The surface energy of BP (wurtzite) depends on the thickness of a film with (11-20) faces. The aim is a value of 2.116 J/m², within 0.002 J/m². The runs use PBE+D4 in CP2K. Calculations are available only at 4.8, 8, 11.2 and 14.4 Å.

The search starts at 4.8 Å. The result is 2.197 J/m².
The first run used an extreme setting. Its value was too high. Only settings on one side remain. The next run uses 8 Å. It gives 2.129 J/m².
The last step went the right way but not far enough. The next run is at 11.2 Å, further on. It gives 2.119 J/m².
The change was in the right direction but too small. So the search moves on to 14.4 Å. The value there is 2.115 J/m².
The target of 2.116 J/m² is reached within the tolerance. The search ends after four runs.